The biaxial strain in the (001) plane required for a target electronic permittivity in HfSiSn2O8 (Cmmm)

A series of PBEsol calculations with VASP was used to identify the biaxial strain in the (001) plane at which the electronic permittivity of HfSiSn2O8 (Cmmm) comes to 4.48, within 0.01. Calculations are available only at the following settings: -1.5, 0, +1.5 and +3 %.

The search started at 0 % with a result of 4.40.

This is too low, and since the direction of change is not yet known, a second run was made at +1.5 %. It gives 4.44.

A straight line through the last two runs reaches the target at about +3.0 %. The nearest available setting, +3 %, gives 4.48.

The result is within the tolerance, so no further runs were required.

All of the calculations discussed in this section are listed below in the order of execution.

| strain (%) | electronic relative permittivity |
|---|---|
| 0 | 4.40 |
| 1.5 | 4.44 |
| 3 | 4.48 |